Here is the search for a formation energy of -2.4616 eV/atom, within 0.1000 eV/atom, among 13 crystals of space group C222. Each candidate was calculated in turn with SevenNet-0 in SevenNet 0.13.0.

I have listed the volume per atom for every candidate below, as known from earlier calculations.

| candidate | volume per atom (Å³) |
|---|---|
| Hf2GeO6 | 22.259 |
| ZrHfTi2O8 | 13.185 |
| HfTi2NbO8 | 12.893 |
| Si2GeO6 | 14.893 |
| Ta4Al11Ni | 15.665 |
| HfSi2O6 | 17.322 |
| Al4Ga2As4PN | 20.254 |
| Ta2NbGe6 | 16.469 |
| HfTa2Si6 | 15.099 |
| Si2SnO6 | 16.551 |
| HfTiNb2O8 | 13.266 |
| Na4AuPd3Pb4 | 23.706 |
| Ti3NbO8 | 12.215 |

Among crystals of space group C222, a larger volume per atom has mostly gone with a higher formation energy in earlier results. That steered which candidate I picked next.

The first candidate was HfTa2Si6, and its formation energy came out as -0.4918 eV/atom. To bring the value down, I chose Ti3NbO8, with a smaller volume per atom of 12.215 Å³, and it gave -2.9381 eV/atom. Drawing a straight line through the last two points suggests a volume per atom of roughly 12.777 Å³. The closest remaining candidate is HfTi2NbO8, at 12.893 Å³, which gave -3.0329 eV/atom. That moved away from the target. So for HfTi2NbO8 the volume per atom alone doesn't decide it. To bring the value up, I chose Si2GeO6, with a larger volume per atom of 14.893 Å³, and it gave -2.4219 eV/atom. That matches the target of -2.4616 eV/atom, so the search among the crystals ended here after four runs.